# Memo: pressure needed to reach a target c-axis thermal expansion coefficient at 300 K for CaMg2Sb2 (P-3m1)

This memo reports a search for the pressure at which CaMg2Sb2 (P-3m1) has a c-axis thermal expansion coefficient at 300 K of 11.7 ×10⁻⁶/K, to within 0.4 ×10⁻⁶/K. All runs use PBEsol in VASP 6.6.1. Runs are available only at 0, 2, 4, 6 and 8 GPa.

The first run, at 4 GPa, gives 13.0 ×10⁻⁶/K. Since the value is too high and the direction is not yet known, a second run was made at 6 GPa. It gives 11.6 ×10⁻⁶/K. Since this is within tolerance, the search ends after two runs. For reference, interpolation gives about 5.86 GPa as the setting for exactly 11.7 ×10⁻⁶/K.